At which share of Pt replaced by Pd does the density of Pt4Si3Ge (Pm) come to 10.46 g/cm³, to within 0.20 g/cm³? This is answered here by PET-MAD-S 1.6 calculations using UPET. Calculations are available only at the settings 0, 25, 50, 75 and 100 %.

The search is begun at 25 %, where 11.45 g/cm³ is found.
This is too high. Since one run does not show which direction to take, a second run is made at 75 %, giving 9.17 g/cm³.
The last two runs, joined by a straight line, put the target at roughly 47 %. The run is made at 50 %, the nearest available setting, and gives 10.35 g/cm³.
The target of 10.46 g/cm³ is thus reached within the tolerance, and the search ends here.